The search ran over 11 crystals that contain zinc, looking for a transverse speed of sound of 1.62 km/s within 0.10 km/s. Candidates were calculated one after another with optB88-vdW in SIESTA. From earlier calculations we already had the mean nearest-neighbour distance of each candidate, listed below.

```
candidate   structure  mean nearest-neighbour distance (Å)
ZnCdO2         P4/mmm                                2.270
ZnSiN2           R-3m                                2.012
ZnGeN2           R-3m                                2.116
ZnCd3O4         Pm-3m                                2.326
Na2Zn          I4/mcm                                2.950
TiZn3      Cu3Au type                                2.758
Zn3CdO4         Pm-3m                                2.223
Mg3ZnO4          Cmmm                                2.124
Mg3ZnO4         Pm-3m                                2.137
ZnAgPt2          Pmmm                                2.736
ZnSe              R3m                                2.472
```

We relied on a trend from earlier results for crystals that contain zinc: a larger mean nearest-neighbour distance mostly came with a lower transverse speed of sound.

We picked ZnCdO2 to start with, and it came out at 2.86 km/s.

Since the result was above the target, we moved to a larger mean nearest-neighbour distance and took ZnSe (2.472 Å), which gave 2.24 km/s.

The linear estimate from the last two results gave a mean nearest-neighbour distance of about 2.674 Å for the target. Nearest among the rest was ZnAgPt2, at 2.736 Å, with a result of 1.58 km/s.

That matched the target of 1.62 km/s, and the search ended after three runs.